# Which strain along [001] under uniaxial stress sets the volume per atom of GaAlN2 (P4/mmm) to a given value

Calculations with r2SCAN in VASP were used to find the strain along [001] under uniaxial stress at which the volume per atom of GaAlN2 (P4/mmm) is 8.75 Å³, within 0.01 Å³. The setting can only take the values -3, -2, -1 and 0 %.

I began at 0 % and got 8.84 Å³. The value so far is too high. Since stretching a crystal usually gives it more volume, the next setting to try is -2 %, which gives 8.78 Å³.

The last two runs, joined by a straight line, reach the target at roughly -3.0 %. At -3 %, the nearest possible setting, the result is 8.75 Å³. That is close enough to 8.75 Å³ to be within the tolerance, so no further runs are needed.